**Finding the biaxial strain in the (10-10) plane that gives Mg3Cd3Te5Se (P3m1) a target density**

The goal is a density of 4.662 g/cm³, within 0.008 g/cm³, for Mg3Cd3Te5Se (P3m1), and the setting we vary is the biaxial strain in the (10-10) plane. All runs use PBEsol in VASP 6.6.1. The settings open to us are 0, +1.2, +2.4 and +3.6 %, and no runs are possible in between.

A first run at 0 % comes out at 4.768 g/cm³. Our current value is too high. Physics points the way here: stretching a crystal usually lowers its density. Following that, we moved to +1.2 % and obtained 4.715 g/cm³. From a straight line through the previous two points, the target should lie at roughly +2.4 %. Running at the nearest setting, +2.4 %, gives 4.663 g/cm³. This meets the tolerance, and the search is finished.